The aim here is to find the share of Zn replaced by Mg at which the density of Zn3Al2Si3N8 (Pm) reaches 4.437 g/cm³, within 0.070 g/cm³. Calculations with PBEsol in VASP provide the answer. Because runs can only be performed at 0, 33.3, 66.7 and 100 %, the question comes down to choosing among these settings.

A first calculation at 33.3 % yields 4.032 g/cm³. Since the value is too low and the direction is not yet known, a second run is made at 100 %. It yields 3.166 g/cm³. A linear estimate from the last two runs points to roughly 2 %, so the next run uses the nearest available setting, 0 %, and yields 4.476 g/cm³. With that, the target of 4.437 g/cm³ is met within the tolerance, and three runs turned out to be enough.